Problem: which of 12 crystals that contain caesium has a mean nearest-neighbour distance of 2.725 Å, within 0.040 Å? The mean nearest-neighbour distance is calculated for one candidate at a time with PBEsol in VASP 6.6.1.

The mean atomic mass of each candidate is already known and listed below.

```
candidate     structure  mean atomic mass (u)
CsRb3I4           Pm-3m                112.11
CsNa2CuS2          P4mm                 51.09
CsRbZrF6           P3m1                 47.07
CsNb2InO7        P4/mmm                 49.59
CsRb2KZr2F12       P3m1                 41.85
CsSrBr3            Pnma                 92.05
CsCoCuS2          I-4m2                 63.90
CsInS3           P2_1/c                 68.78
CsKInAgCl6       P4/nmm                 60.74
Cs2AgSbBr6        Fm-3m                 97.49
Cs2Sr2BrCl5      I4/mmm                 69.82
CsRbPb2Cl6       P4/mmm                 84.55
```

To guide the choice, we use a trend from earlier results for crystals that contain caesium: those with a higher mean atomic mass mostly have a larger mean nearest-neighbour distance.

To start, we take Cs2AgSbBr6, which gives 2.989 Å. Too high, then. Next is CsRbPb2Cl6, whose mean atomic mass of 84.55 u is lower, and it yields 3.030 Å. Here the rule of thumb fails: CsRbPb2Cl6 lies further from the target, so more than mean atomic mass matters. The search proceeds. To bring the value down, Cs2Sr2BrCl5 is calculated (mean atomic mass 69.82 u, lower): 3.054 Å. Contrary to expectation, Cs2Sr2BrCl5 takes us further from the target, a sign that mean atomic mass is not all that counts. We continue searching. To bring the result down, the search picks a crystal with a lower mean atomic mass: CsNa2CuS2 (51.09 u). It gives 2.565 Å. A straight line through the last two results puts the target at a mean atomic mass of about 57.22 u. Of the remaining candidates, CsKInAgCl6 (60.74 u) comes nearest and gives 2.750 Å. This is the crystal we were looking for, so the search ends.